Calculations with SevenNet-l3i5 in SevenNet were made, one candidate at a time, to find which of 12 crystals that contain magnesium had a mean nearest-neighbour distance of 2.769 Å within 0.030 Å.

Known values of the mean atomic mass for the candidates were as follows:

| candidate | structure | mean atomic mass (u) |
|---|---|---|
| MgV2O4 | spinel | 27 |
| SrMgTeO | Cmcm | 64 |
| MgSi | P-1 | 26 |
| Mg2Zn2HgTe5 | R3m | 102 |
| MgMn2O4 | Cmcm | 28 |
| Mg5Zn3Cd2Te10 | Pm | 91 |
| LaMg7 | P4/mmm | 39 |
| Mg2SeS | P-4m2 | 40 |
| LiMg14SbO16 | P4/mmm | 23 |
| MgHg2SeS2 | P3m1 | 95 |
| Mg2ZrSnO6 | P4/mmm | 35 |
| Mg2Zn5CdO8 | Pm | 38 |

The choice was guided by earlier results for crystals that contain magnesium, in which a higher mean atomic mass mostly went with a larger mean nearest-neighbour distance. The first candidate was Mg2Zn5CdO8, with a mean nearest-neighbour distance of 2.010 Å. The value was below the target. A higher mean atomic mass was needed, and MgHg2SeS2, at 95 u, gave 2.576 Å. Since the value fell short of the target, Mg2Zn2HgTe5, with its higher mean atomic mass of 102 u, was taken next, giving 2.758 Å. That result was within the tolerance, and the search among the crystals ended with this one.